The aim is to find, among 12 crystals of space group P3m1 that contain carbon, a crystal whose volume per atom is 26.77 Å³ within 0.50 Å³. We use LDA in SIESTA and calculate one candidate at a time. The known mean atomic mass of each candidate is given in the following table.

| candidate | mean atomic mass (u) |
|---|---|
| Nb3VC2 | 58.95 |
| HfPbSeC | 119.17 |
| Ge2SnC3 | 50.00 |
| HfSnPbC | 129.10 |
| TaSbC2 | 81.68 |
| ZrNb2CN2 | 52.84 |
| Ta5MoC3N3 | 89.90 |
| TaSnPbC | 129.72 |
| HfNb2CN2 | 67.39 |
| GeSn3C2 | 75.46 |
| Ge2Pb3C | 129.81 |
| Nb2MoCN2 | 53.63 |

For crystals of space group P3m1 that contain carbon, earlier results suggest that the mean atomic mass and the volume per atom tend to rise together. That helps in choosing which candidate to try.

1. The search begins with TaSnPbC. Its calculated volume per atom is 20.38 Å³.
2. Since the value is too low, we move to Ge2Pb3C, which has a higher mean atomic mass (129.81 u). The result is 26.81 Å³.

This is the crystal we were after, which ends the search after two runs.